## Dependence of the lattice parameter b of TiNbMo4 (P2/m) on pressure

This section determines the pressure at which the lattice parameter b of TiNbMo4 (P2/m) equals 4.447 Å to within 0.002 Å, using PBE calculations in VASP 6.6.1. Runs can be performed at 0, 1.5, 3 and 6 GPa and at no other settings.

The initial run is made at 0 GPa and yields 4.468 Å. The current value is too high. It is known that pressure usually shortens the lattice parameters. The search therefore moves to 1.5 GPa, which yields 4.458 Å.

A linear estimate from the last two runs gives about 3.2 GPa. Since 3 GPa is the nearest available setting, it is used next, yielding 4.448 Å. The result is within the tolerance, so the search is complete after three runs.